Tuning the volume per atom of SiGe (Pnma) by strain along [010] under uniaxial stress

The question is which strain along [010] under uniaxial stress brings the volume per atom of SiGe (Pnma) to 21.52 Å³, within 0.02 Å³. Each run uses Tersoff in LAMMPS. Only the settings 0, +1, +2 and +3 % are available for runs.

At 0 %, the result is 21.27 Å³. So far the result is too low, and stretching a crystal usually gives it more volume. The search therefore moves to +2 %: 21.51 Å³. That is close enough to 21.52 Å³, within tolerance, so no further run is made.